**Picking one of the crystals of space group R-3m to match a density**

Calculations with PET-MAD-S 1.6 in UPET 0.3.1, done one candidate at a time, were used to find which of 13 crystals of space group R-3m has a density of 4.18 g/cm³, within 0.40 g/cm³.

The mean atomic mass of each candidate is already known:

```
candidate  mean atomic mass (u)
B13N2                     11.24
NaInS2                    50.48
ZrNb3N4                   53.25
Ag2ClF                    67.55
LaPt2Si                  139.29
CuPtO2                    72.66
MgS2                      29.48
LaNi2Si                   71.10
Al2CS                     24.51
Ta4MoC5                   87.98
LaCuO2                    58.61
ZrHfH4                    45.62
Mg4GaSb                   48.12
```

Previous results for crystals of space group R-3m say that a higher mean atomic mass mostly means a higher density, at least within this group. The search relies on that. The first run, for Ag2ClF, gives 6.36 g/cm³. The result is too high. Mg4GaSb, whose mean atomic mass is 48.12 u and so lower, gives 3.33 g/cm³. Linear estimate from the last two points: mean atomic mass about 53.57 u. Nearest candidate left: ZrNb3N4 at 53.25 u. Result: 7.95 g/cm³. Too high, so next a crystal with a lower mean atomic mass: NaInS2 (50.48 u), which gives 3.98 g/cm³. This crystal meets the target within the tolerance. Total: four runs.